## Selecting from crystals of two elements by volume per atom

The aim is to find which of 12 crystals of two elements has a volume per atom of 25.78 Å³, within 1.00 Å³. The volume per atom is calculated for one candidate at a time with PBE in VASP 6.6.1.

The following table gives the known mean atomic mass of each candidate.

| candidate | structure | mean atomic mass (u) |
|---|---|---|
| CdTe | Cm | 120 |
| Ti3H | Fm-3m | 36 |
| Ge2N | P6/mmm | 53 |
| Al4Ni | P-3m1 | 33 |
| ScF3 | ReO3 type | 25 |
| Cd2S | P-4m2 | 86 |
| AlCo | P4/mmm | 43 |
| Y2Si | cubic Laves | 69 |
| TiO3 | P6_3/mmc | 24 |
| CuSn4 | P6/mmm | 108 |
| CdP3 | P6_3/mmc | 51 |
| YF | R-3m | 54 |

The choice is guided by earlier results for crystals of two elements: a larger volume per atom is mostly found where the mean atomic mass is higher. For the first candidate, AlCo, the volume per atom comes out as 11.60 Å³. Below target. Next is Cd2S, chosen for its higher mean atomic mass (86 u), with the result 26.01 Å³. With this result the target of 25.78 Å³ is met, and the search stops after two runs.